At which pressure does the density of Sc2ZnSi (P4/mmm) reach 4.62 g/cm³, within 0.01 g/cm³? Calculations with PBEsol in GPAW can answer this. Runs were possible at a fixed set of settings only. These were 0, 1.5, 3, 4.5 and 6 GPa.

The first run is at 0 GPa. It gives 4.35 g/cm³. The current value is too low. Here the physics helps, since pressure raises the density. The next setting is therefore 3 GPa. It gives 4.49 g/cm³. A straight line through the last two runs hits the target at about 5.8 GPa. The nearest available setting is 6 GPa. It gives 4.62 g/cm³. This is close enough to the target of 4.62 g/cm³. The search stops after three runs.